**Which share of Cd replaced by Mg gives CdF2 (fluorite) the wanted volume per atom**

Question: for which share of Cd replaced by Mg is the volume per atom of CdF2 (fluorite) equal to 13.793 Å³, within 0.200 Å³? I settle it with calculations at the CHGNet 0.3.0 level in the chgnet package. Runs are only possible at 0, 25, 50, 75 and 100 %.

My first calculation is at 100 %, and the result is 10.424 Å³.
Starting from the extreme setting gave a value that is too low, so I move inward to 75 %. The result is 11.401 Å³.
I draw a straight line through the last two results. It meets the target near 14 %, so I run at 25 %, the closest setting, and get 13.100 Å³.
From the last two points, a straight line gives roughly 5 %. The closest setting I can use is 0 %, and it gives 13.822 Å³.
The result lies within the tolerance, and I end the search.